For In8SiGeO16 (P-1), the pressure is sought at which the minimum direct gap equals 1.44 eV to within 0.01 eV. The minimum direct gap is calculated with TPSS using VASP. The geometries were not relaxed in these calculations but taken from an earlier relaxation with PBEsol. It should be recorded that runs were possible at 0, 2, 4 and 6 GPa and at no other settings.

Starting at 0 GPa, the calculation yielded 1.33 eV. Since the first run already sat at the end of the range and fell short of the target, the only settings left to test are on the opposite side. Setting 2 GPa was taken next and gave 1.35 eV. Since the last step did not go far enough, 4 GPa was tried next. The result was 1.39 eV. According to a linear estimate based on the last two runs, the target lies at about 6.5 GPa. The nearest possible setting is 6 GPa, and it gave 1.43 eV. This result falls within the accepted tolerance around the target of 1.44 eV. No further setting was tested.

The following table lists the runs in the order of their execution.

| pressure (GPa) | minimum direct gap (eV) |
|---|---|
| 0 | 1.33 |
| 2 | 1.35 |
| 4 | 1.39 |
| 6 | 1.43 |